To determine the biaxial strain in the (001) plane at which AgP2 (P2_1/c) attains a minimum direct gap of 0.702 eV, within 0.010 eV, a series of PBEsol calculations was carried out in VASP. Only the settings -2, -1, 0, +1 and +2 % can be examined, as the runs are restricted to these values.

At 0 %, the initial run yields 0.643 eV. The result lies below the target. To find out which way to go, a further run at +1 % was performed, which gives 0.586 eV. From the last two runs, a linear estimate puts the target at roughly -1.0 %. The closest setting that can be used is -1 %, where the value is 0.697 eV. This lies within the tolerance, and the search ended there.